Matching a target Young's modulus among crystals that contain aluminium

The search looked for a Young's modulus of 144 GPa, within 9 GPa, among 11 crystals that contain aluminium. Each candidate was calculated in turn in UPET at the PET-OMat-S level. Earlier calculations had given the formation energy for each candidate, listed in the table below.

```
candidate	structure	formation energy (eV/atom)
AlCuPt	Imm2	-0.60
Al3NiCu2	P4/mmm	-0.35
TaAlRu2	P4/mmm	-0.65
AlMoN2	P-3m1	-0.76
TiAlPt2	P4/mmm	-0.96
Li2Al3Ga	Pmmm	0.11
AlGa2B3N6	P3m1	-0.64
Al3NiPtRu	C2/m	-0.79
YAl3Ag2	P6/mmm	-0.30
AlGa2As2P	I-4m2	-0.40
Al6Co2Ni	P-31m	-0.24
```

In earlier results for crystals that contain aluminium, those with a higher formation energy tended to have a lower Young's modulus. Candidates were chosen with this in mind. For the first candidate, Al3NiPtRu, the result was 185 GPa. The result was too high, so a crystal with a higher formation energy was taken next: TaAlRu2, whose formation energy is -0.65 eV/atom. It gave 286 GPa. For TaAlRu2, the result departed from the target in spite of its formation energy, so the rule of thumb did not fully hold. Since the value exceeded the target, the next candidate was YAl3Ag2, with a higher formation energy of -0.30 eV/atom. Its result was 101 GPa. A linear estimate from the last two results placed the target near a formation energy of -0.38 eV/atom. The closest candidate left was AlGa2As2P, with -0.40 eV/atom, which gave 102 GPa. Too low. The search moved to a lower formation energy and chose AlCuPt, at -0.60 eV/atom, which gave 150 GPa. With this result the crystal sought was found, and no further candidates were calculated.